Share of Zr replaced by Sc as a route to a target Poisson's ratio in ZrN (rock salt)

The share of Zr replaced by Sc is varied until the Poisson's ratio of ZrN (rock salt) comes to 0.206, within 0.003. The runs use PBEsol in VASP. A run can be set up at 0, 25, 50, 75 and 100 %, but not at any other setting.

The search starts at 75 %. The result is 0.195. Too low so far. To learn the direction, a second run is made at 100 %, giving 0.191. A linear estimate from the last two runs points to about 6 %. The closest setting on offer is 0 %. It gives 0.254. The target lies between the results at 0 % and 75 %, so the next run is at 50 %, between them. It gives 0.207. This is within the tolerance, and the search ends after four runs.